The question considered here is which strain along [0001] under uniaxial stress brings the volume per atom of Al5BN6 (R3) to 9.41 Å³, to within 0.01 Å³. It is answered by calculations in UPET with PET-MAD-S 1.6+D3(BJ). Runs were possible at -1.2, 0, +1.2 and +2.4 % only, and the discussion below is confined to these settings.

At 0 %, the initial calculation yields a value of 9.48 Å³. At -1.2 %, the calculation gives 9.41 Å³. This setting was selected because the preceding value was too high and because stretching a crystal usually gives it more volume. With 9.41 Å³ at -1.2 %, the target of 9.41 Å³ is met, and the search ends after two runs.